Searching crystals that contain lutetium for a given longitudinal speed of sound

The question is which of 12 crystals that contain lutetium has a longitudinal speed of sound of 3.45 km/s, within 0.09 km/s. I calculated the longitudinal speed of sound one candidate at a time with SevenNet-0 in SevenNet.

Here is the mean nearest-neighbour distance for each candidate, taken from earlier calculations:

| candidate | structure | mean nearest-neighbour distance (Å) |
|---|---|---|
| La2LuAlO6 | Pm | 2.03 |
| LuScAl2Se6 | P2_1/c | 2.54 |
| Lu2NbVO8 | I-4 | 1.90 |
| LuScPCl | R3m | 2.65 |
| Lu3InO6 | Pm | 2.15 |
| LuGaAg2O4 | C2/m | 2.08 |
| LuHS | P4/nmm | 2.43 |
| LuAl3O6 | R3 | 1.91 |
| LuAg2RuO4 | C2/m | 2.11 |
| LaLuGa2O6 | P4/mmm | 2.07 |
| LuScTa2O8 | P2 | 1.98 |
| LuZrHf2 | Pmm2 | 3.17 |

In earlier results for crystals that contain lutetium, the ones with a larger mean nearest-neighbour distance mostly had a lower longitudinal speed of sound, which is what I used here.

1. The first candidate is LuScAl2Se6, and its longitudinal speed of sound comes out as 4.05 km/s.
2. With the value too high, the next candidate is LuScPCl, with a larger mean nearest-neighbour distance (2.65 Å). It yields 3.42 km/s.

This is the one, and the search ends here.